## Finding the biaxial strain in the (0001) plane that gives W2Mo2SeS7 (P3m1) the wanted minimum direct gap

We look for the biaxial strain in the (0001) plane that gives W2Mo2SeS7 (P3m1) a minimum direct gap of 1.787 eV, within 0.030 eV. Each run is an HSE06@PBE calculation in GPAW. The crystal structures were relaxed beforehand with another method, PBE+D3(BJ). You can run the calculation at -2, -1, 0, +1 and +2 %, but at no other setting.

We start at 0 %. The result is 1.633 eV. This is too low. One run does not show which way to go. So we make a second run at -2 %. It gives 1.966 eV. A straight line through the last two points crosses the target near -0.9 %. The closest setting we can run is -1 %. It gives 1.795 eV. This is close enough to 1.787 eV. We stop after three runs.

The following table gives each run from the steps above, in the order they were made.

```
strain (%)  minimum direct gap (eV)
0                             1.633
-2                            1.966
-1                            1.795
```